Which of 12 crystals that contain chromium has a minimum direct gap of 0.42 eV, within 0.09 eV? The minimum direct gap is calculated with PBEsol in VASP, one candidate at a time.

The table below lists the candidates with their mean atomic mass, which is already known.

```
candidate  structure  mean atomic mass (u)
Mg2CrMoO8       Amm2                  27.0
MgCr2O4     I4_1/amd                  27.5
LiCr4AsO8      I-4m2                  29.8
CrF3            R-3c                  27.2
Cr2AgBiO8        I-4                  45.7
SrCrO4      I4_1/amd                  33.9
Mg2CrSO8        Amm2                  21.7
LaCrS3          R-3c                  57.4
MgCrO4          Cmcm                  23.4
Li4CrMoO8       Amm2                  21.7
CrCuSnS4        Imma                  51.8
CrIn6O12         R-3                  49.1
```

Among crystals that contain chromium, a higher mean atomic mass mostly goes with a smaller minimum direct gap, according to earlier results. This helps us choose the next candidate.

For the first candidate, Mg2CrMoO8, we obtain a minimum direct gap of 2.58 eV.

Since the value is too high, we look for a higher mean atomic mass. LaCrS3, at 57.4 u, gives 0.40 eV.

We have found the crystal we were looking for, which ends the search.